### Adjusting the biaxial strain in the (100) plane until Sc3AlInN5 (Cm) has the required density

The question is which biaxial strain in the (100) plane gives Sc3AlInN5 (Cm) a density of 5.16 g/cm³, to within 0.01 g/cm³. I answered it with SevenNet-l3i5+D3(BJ) calculations in SevenNet 0.13.0. Runs are only available at 0, +1.2, +2.4 and +3.6 %.

I started at 0 % and got 5.24 g/cm³.

Stretching a crystal usually lowers its density. With the current value too high, that points to +2.4 %, and the run there gives 5.08 g/cm³.

A linear estimate from the last two runs points to about +1.2 %, so I ran the nearest setting, +1.2 %: 5.16 g/cm³.

That is within the tolerance, so the search stops here.